Minimum direct gap of FeAsCl (Pmn2_1) as a function of pressure

At which pressure does FeAsCl (Pmn2_1) reach a minimum direct gap of 2.76 eV, within 0.01 eV? This is determined by calculations with r2SCAN0 in VASP. All structures had been relaxed beforehand using PBEsol. The permitted settings are 0, 2.5, 5 and 7.5 GPa. No other values can be requested.

The first run, at 0 GPa, gives 2.61 eV. The search started at an end of the setting range. That run gave a value below the target, so the remaining candidates all lie on one side of it. 2.5 GPa is next and gives 2.68 eV. Fitting a straight line to the last two results puts the target near 5.4 GPa. The run at 5 GPa, the closest available setting, gives 2.76 eV. The result matches 2.76 eV within the tolerance. The search ends after three runs.